At what biaxial strain in the (001) plane does InB3N4 (P-43m) reach a volume per atom of 8.14 Å³, to within 0.01 Å³? Calculations with r2SCAN in VASP 6.6.1 can settle this. Only the following settings are available for the runs: -0.75, 0, +0.75 and +1.5 %.

The first run, at 0 %, gives 8.07 Å³. The value so far is too low. Since stretching a crystal usually gives it more volume, the next setting to try is +1.5 %, and that gives 8.21 Å³.

A straight line through the last two runs reaches the target at about +0.75 %. The nearest available setting is +0.75 %, which gives 8.14 Å³. The result is within the tolerance around the target, which ends the search after three runs.